**Searching among films that contain scandium for a crystal with a chosen electron affinity**

This search looks among 11 films that contain scandium for an electron affinity of 3.811 eV within 0.090 eV. Each candidate is calculated in turn with PBEsol in ABINIT. Listed here is band gap for the candidates, as found in earlier calculations.

| candidate | crystal structure | film | band gap (eV) |
|---|---|---|---|
| Sc2O3(100) | C2/m | 10.8 Å | 3.4 |
| YSc2In2N5(010) | Immm | 9.3 Å | 1.4 |
| Sc4InN5(001) | I4/m | 6.8 Å | 1.2 |
| Sc2GeTe3Se(100) | Imm2 | 8.6 Å | 0.4 |
| ScAuSn(110) | half-Heusler | 4.5 Å | 0.3 |
| Sc2GeS4(100) | I-4m2 | 7.8 Å | 0.6 |
| ScAl3O6(0001) | – | 9 Å, Sc at the surface | 2.0 |
| ScInN2(001) | I4_1/amd | 6.8 Å | 0.2 |
| ScAl5SeC3S2(10-10) | – | 10 Å, Sc at the surface | 1.5 |
| ScGaO3(100) | C2/m | 12.5 Å | 3.6 |
| ScN(11-20) | P6_3/mmc | 5.5 Å | 1.0 |

For films that contain scandium, earlier results indicate that electron affinity mostly falls where band gap is larger. The search uses this to pick candidates. The search begins with ScGaO3(100), which gives 2.968 eV. The value lies below the target. A candidate with a smaller band gap is needed. ScAl3O6(0001), at 2.0 eV, gives 1.025 eV. This moved away from the target. Clearly band gap is not the only factor, as ScAl3O6(0001) shows, and the search continues. Since the result is too low, ScInN2(001) is chosen next for its smaller band gap of 0.2 eV, and it gives 3.740 eV. With this result the crystal that was looked for has been found.